**Finding a wanted minimum direct gap within crystals that contain fluorine**

The aim was to find which of 9 crystals that contain fluorine had a minimum direct gap of 3.310 eV, within 0.200 eV. The minimum direct gap was calculated for one candidate at a time with HSE06@PBE in GPAW 26.7.0. The calculations used structures relaxed beforehand with PBE.

The table below gives the known mean atomic mass of every candidate.

```
candidate,mean atomic mass (u)
Na2LiAg2F5 (Imm2),36.4
KF (rock salt),29.0
Cs2Pb2I3F3 (Pmm2),111.8
CaF2 (P4/mmm),26.0
NaYF4 (R-3m),31.3
CaClF (P6_3/mmc),31.5
CdSnF6 (R-3),43.1
Cs2NaBiF6 (Fm-3m),61.2
Ba2ClOF (Cmme),69.0
```

Earlier results for crystals that contain fluorine showed that those with a higher mean atomic mass mostly had a smaller minimum direct gap. This trend guided the choice of candidates.

1. Candidate 1, CaClF, gave a minimum direct gap of 7.162 eV.
2. Above target, so the search moved to a higher mean atomic mass: Ba2ClOF (69.0 u) gave 4.592 eV.
3. Since the value exceeded the target, Cs2Pb2I3F3 was chosen for its higher mean atomic mass of 111.8 u. Its result was 3.451 eV.

With this result inside the tolerance, the crystal was identified and no further candidates were examined. The search used three runs.